Crystals of two elements: a search on density

Target: a density of 5.49 g/cm³, within 0.20 g/cm³. The candidates are 9 crystals of two elements. We run PBE calculations in VASP 6.6.1, one crystal after another. Known values of mean atomic mass for the candidates:

| candidate | structure | mean atomic mass (u) |
|---|---|---|
| Al3Cl | P-3m1 | 29 |
| Be2Co | P-3m1 | 26 |
| SiTe3 | Im-3m | 103 |
| Cd2S5 | C2 | 55 |
| ScPb | WC type | 126 |
| W2Ge | P6/mmm | 147 |
| CdGe2 | cubic Laves | 86 |
| CsSe2 | cubic Laves | 97 |
| Ga2O | I4/mcm | 52 |

The choice is guided by earlier results for crystals of two elements. They show that a higher mean atomic mass mostly comes with a higher density.

The first candidate is Cd2S5. Its density comes out as 3.58 g/cm³.

Too low. We move to a higher mean atomic mass and try CsSe2 (97 u). The result is 5.48 g/cm³.

This crystal meets the target of 5.49 g/cm³ within the tolerance. We stop here, after two runs.